This search varies the biaxial strain in the (001) plane for HfSiO4 (I-4m2). The target minimum direct gap is 4.211 eV, within 0.008 eV. Each run is a calculation with PBE in FLEUR MaX-R8.1. These calculations start from structures relaxed with another method, LDA. The choice of setting is limited to -1.5, -0.75, 0, +0.75 and +1.5 %.

Run 1 is at 0 %. It gives 4.173 eV. The result lies below the target. A second run at -1.5 % is needed to find the direction. It gives 4.098 eV. A linear estimate from the last two runs gives about +0.76 %. The run is made at +0.75 %, the nearest setting. Result: 4.212 eV. This is close enough. The search stops.

The runs are collected in the table below. The order is that of execution.

```
strain (%)  minimum direct gap (eV)
0                             4.173
-1.5                          4.098
0.75                          4.212
```